Finding the biaxial strain in the (010) plane that gives ZrHfTi2Si4 (Pm) a target volume per atom

This section searches for the biaxial strain in the (010) plane at which ZrHfTi2Si4 (Pm) has a volume per atom of 16.19 Å³, within 0.02 Å³. The runs use PBEsol in GPAW 26.7.0. At present, the runs are limited to 0, +0.75, +1.5 and +2.25 %.

The first run, at +0.75 %, gives 16.04 Å³.

So far the result is too low, and stretching a crystal usually gives it more volume. This points to +2.25 % as the next setting. It gives 16.33 Å³.

The last two runs, joined by a straight line, point to about +1.53 %. The nearest setting available is +1.5 %, and it gives 16.19 Å³.

This is within the tolerance, so the search ends here.